# Finding the strain along [001] under uniaxial stress that gives AlCu (P-1) the wanted uniaxial stress

Task: find the strain along [001] under uniaxial stress at which the uniaxial stress of AlCu (P-1) reaches -2.093 GPa, within 0.400 GPa. Each trial is a PBE calculation in VASP. You may choose from -2, -1, +1 and +2 %, and no other settings are possible.

The search begins at +2 %, which gives 3.355 GPa. So far the result is too high, and it is known that more stretching needs more tensile stress. The search therefore continues with +1 % and obtains 1.740 GPa. A straight line through the last two runs reaches the target at about -1.4 %. The nearest available setting is -1 %, which gives -1.876 GPa. That is close enough to -2.093 GPa to lie within the tolerance, so the search stops after three runs.